### Finding the share of W replaced by Mo that gives WO3 (P6/mmm) a chosen density

Using PBE in SIESTA, we determine the share of W replaced by Mo at which WO3 (P6/mmm) attains a density of 6.3 g/cm³, to within 0.1 g/cm³. We compute this quantity only at 0, 33.3, 66.7 and 100 %.

We start at 100 % and obtain 3.9 g/cm³. The search starts at one end of the range, where the value turns out too low. The remaining settings all lie on one side, and the run with 66.7 % returns 4.7 g/cm³. A straight line through the last two runs reaches the target at about 0 %. The nearest available setting, 0 %, gives 6.3 g/cm³. With this value inside the tolerance around the target of 6.3 g/cm³, the search concludes.